Target: a band gap of 1.80 eV for HfGeSn2O8 (Pmmm), within 0.02 eV. Parameter: biaxial strain in the (100) plane. Method: r2SCAN in VASP. Settings other than -1.6, -0.8, 0, +0.8 and +1.6 % cannot be run.

At -1.6 %, the calculated value is 2.13 eV. The first run used a setting at one end of the range, and its result was too high. Only settings on one side of it remain, so 0 % is run next. It gives 1.97 eV. A straight line through the last two points meets the target at about +1.70 %, so the next run is at +1.6 %, the nearest available setting. It gives 1.81 eV. This is within the tolerance, and the search ends.